Question: at which strain along [1-100] under uniaxial stress does the band gap of GaIn3Te2Se2 (P3m1) reach 0.702 eV, within 0.010 eV? We answer this with r2SCAN+rVV10 calculations in the unnamed plane-wave code. The list of possible settings is fixed: -4.5, -3, -1.5 and 0 %. Runs at other settings are not possible.

We start at -4.5 %. The result is 0.893 eV. Run one sat at the edge of the available settings. The value it gave was too high. So the search can only move one way from here. Next up is -3 %, which gives 0.882 eV. We moved in the right direction but fell short. So we go on to -1.5 %. The result is 0.796 eV. A linear estimate from the last two points puts the target near +0.1 %. We run 0 %, the closest setting. It gives 0.695 eV. That is close enough to 0.702 eV. We stop after four runs.